Search among crystals of space group P1 for a given formation energy

The aim is to find which of 9 crystals of space group P1 has a formation energy of -1.14 eV/atom, within 0.09 eV/atom. The formation energy is calculated for one candidate at a time with r2SCAN in VASP.

For each candidate, the mean nearest-neighbour distance from earlier calculations is given below.

| candidate | mean nearest-neighbour distance (Å) |
|---|---|
| Mg3ZnSi2Sn2O12 | 1.83 |
| CdCu2GeTe4 | 2.59 |
| In2CdSe3S | 2.55 |
| Zn4Sn4Sb2AsP5 | 2.45 |
| Be2SiSnSb3As | 2.40 |
| ScTa2AlO8 | 1.93 |
| CdSiGeSnO7 | 1.76 |
| MgZnCdO3 | 2.00 |
| MgTiS3 | 2.37 |

Among crystals of space group P1, a larger mean nearest-neighbour distance has mostly gone with a higher formation energy in earlier results. The choice of candidates follows this trend. Be2SiSnSb3As is calculated first and gives -0.04 eV/atom. The result is too high, so the next candidate has a smaller mean nearest-neighbour distance: MgZnCdO3, at 2.00 Å. It gives -1.89 eV/atom. To bring the value up, MgTiS3 is calculated next, with a larger mean nearest-neighbour distance of 2.37 Å. It yields -1.46 eV/atom. No remaining candidate has a mean nearest-neighbour distance between 2.37 Å and 2.40 Å, which is where the results and the search rule place the wanted crystal. The search therefore ends without a match after three runs. Of the crystals computed, MgTiS3 came closest, with -1.46 eV/atom.